Using the unnamed code with r2SCAN, we search for the biaxial strain in the (0001) plane that brings the static permittivity of TiZnO3 (R-3) to 26.5 within 0.3. Calculations are available only at -1.2, 0, +1.2 and +2.4 %.

At 0 %, the result is 24.4. The result lies below the target. To find the direction, we calculate at +2.4 % and obtain 29.3. From a straight line through the last two points, the target lies near +1.0 %. The run at +1.2 %, closest to it, yields 26.5. The result lies within tolerance, so the search stops after three runs.

The complete sequence of runs is given in the following table.

```
strain (%)  static relative permittivity
0                                   24.4
2.4                                 29.3
1.2                                 26.5
```